We want the lattice parameter a of ScCu (CsCl type) to be 3.38 Å, within 0.01 Å. The question is which share of Cu replaced by Al gives this. Calculations with PBE in GPAW answer it. The runs can be done at 0, 25, 50, 75 and 100 %. No other settings are possible.

At 50 %, the first calculation gives 3.34 Å. Too low. With one point we cannot tell which way to move. So we try 100 %. The result is 3.38 Å. The result lies within the tolerance. We are done after two runs.